Among 13 films that contain magnesium, one with an ionisation energy of 3.73 eV is sought, within 0.20 eV. The ionisation energy comes from PBEsol runs in GPAW 26.7.0, one candidate after the other. Atomic positions and cells were first relaxed with PBE. Each candidate's band gap is already known from earlier calculations, as listed below.

```
candidate           crystal structure                     film  band gap (eV)
MgSnN2(11-20)                    P3m1                    8.6 Å            0.2
SrMgCdP2(0001)                      –  15 Å, Mg at the surface            1.0
MgCdSe2(11-20)                   P3m1                    4.3 Å            2.6
MgZn2SeS2(11-20)                 P3m1                    7.9 Å            2.4
MgGeO3(0001)                      R-3                    4.6 Å            3.3
Mg2SeS(11-20)                    P3m1                   10.4 Å            2.9
MgZn2Te3(11-20)                  P3m1                    8.9 Å            1.9
MgV2O6(010)                      C2/m                    6.9 Å            2.7
MgTaNbO6(100)                  P4_2nm                    4.8 Å            2.9
MgTi2O5(010)                     Cmcm                    9.8 Å            2.5
MgCd3Te2Se2(11-20)               P3m1                    9.0 Å            1.6
CaMgH4(100)                    P2_1/m                   11.5 Å            2.4
LiMgP(10-10)                    P-62m                   11.3 Å            0.6
```

Among films that contain magnesium, a larger band gap has mostly gone with a higher ionisation energy in earlier results. The choice follows this trend. For MgCdSe2(11-20), the first candidate, the ionisation energy comes out as 6.22 eV. Above the target. LiMgP(10-10) has a smaller band gap, 0.6 eV, and gives 3.83 eV. That matches 3.73 eV within the tolerance. The search stops after two runs.